# Finding the biaxial strain in the (001) plane that gives TiSnPb2O6 (I4mm) a desired minimum direct gap

For TiSnPb2O6 (I4mm), the biaxial strain in the (001) plane is sought at which its minimum direct gap comes to 2.608 eV, within 0.005 eV, by means of PBEsol calculations performed with VASP. Calculations are available only at -1.5, -1, -0.5 and 0 %, so the answer can be given only in terms of these settings.

Starting at 0 %, the first run returns 2.629 eV.

The opening run used a setting at the limit of the range, and its value turned out to be too high. This left only one side of the range open, so the search moved on to -1 %, where the value was 2.576 eV.

From a straight line through the last two results, the target should be reached at about -0.40 %, and the run at the nearest available setting, -0.5 %, yields 2.608 eV.

Since this agrees with the target of 2.608 eV within the tolerance, no further runs are needed.